Finding the biaxial strain in the (001) plane that gives CoNi3Ge4 (Pm) a set mean nearest-neighbour distance

Task: find the biaxial strain in the (001) plane at which the mean nearest-neighbour distance of CoNi3Ge4 (Pm) reaches 2.312 Å within 0.001 Å, using PBEsol calculations in SIESTA. The search is restricted to the settings -3.6, -2.4, -1.2 and 0 %.

The run at 0 % comes out at 2.327 Å.
Stretching a crystal usually moves its atoms apart. With the value too high, the search moves to −1.2 %, which gives 2.321 Å.
Not far enough yet. Further on, at −2.4 %, the result is 2.313 Å.
This is within the tolerance of the target, so the search ends.